At what thickness of a hydrogen-capped film with (10-11) faces does the ionisation energy of C (P6_3/mmc) come to 3.29 eV, within 0.05 eV? Calculations with PBE in GPAW answer this. Values exist only at 4.8, 8.7, 12.5 and 16.4 Å, with no intermediate settings.

Initially, at 16.4 Å, the value is 2.96 eV.
Since the result at the extreme setting was already too low, the search continues on the one remaining side with 12.5 Å, which gives 3.06 eV.
A further step, to 8.7 Å, yields 3.28 eV.
As this lies within the tolerance, no further runs are needed. The search took three runs.